Using PBEsol in GPAW 26.7.0, we calculate the lattice parameter c of AlN (wurtzite) at several settings of the pressure, looking for the one that gives 4.9432 Å within 0.0030 Å. Runs are available at 0, 1.5, 3, 4.5 and 6 GPa and at no other settings.

To begin, we try 0 GPa. The result is 4.9957 Å.

It helps to recall that pressure usually shortens the lattice parameters. With the value too high, this points us toward 3 GPa, which gives 4.9683 Å.

Drawing a straight line through the last two results, we expect the target near 5.7 GPa. We run at 6 GPa, the closest setting we can use, and get 4.9421 Å.

This is within the tolerance of the target, so the search ends here after three runs.